# A search among crystals that contain lithium for a chosen density

Among 12 crystals that contain lithium, I wanted to find one with a density of 7.83 g/cm³, allowing 0.20 g/cm³. Rather than calculating all of them, I computed the density with PET-OMAD-S in UPET for one candidate after another. To guide the search, I use the mean atomic mass, which is known for all candidates and given below.

| candidate | mean atomic mass (u) |
|---|---|
| Li2TaVO6 (R-3) | 34 |
| LiHF2 (I4/mcm) | 11 |
| CsLiF2 (P4/mmm) | 44 |
| LiZnAuSn (F-43m) | 97 |
| Li7Pb2 (Cmmm) | 51 |
| Li3N (P6_3/mmc) | 9 |
| LiIO3 (P6_3) | 36 |
| LiLuCu2 (Heusler) | 77 |
| Li2TaNbO6 (Amm2) | 38 |
| RbLiS (P4/nmm) | 41 |
| Na3Li (Fm-3m) | 19 |
| Li2TaNbO6 (R-3) | 38 |

Among crystals that contain lithium, a higher mean atomic mass has mostly gone together with a higher density in earlier results, and I let this guide my choice. For Li2TaNbO6 (R-3), the first candidate, I obtain 6.03 g/cm³. Since the value falls short of the target, the next candidate should have a higher mean atomic mass. I chose Li7Pb2 (51 u) and obtained 4.72 g/cm³. The result for Li7Pb2 does not follow the rule of thumb and lies further from the target. The mean atomic mass is therefore not the only factor, and I continue. As the value is too low, I went on to LiLuCu2, whose mean atomic mass of 77 u is higher. The calculation gives 7.86 g/cm³. This is the crystal I was looking for, so the search ends here, after three runs.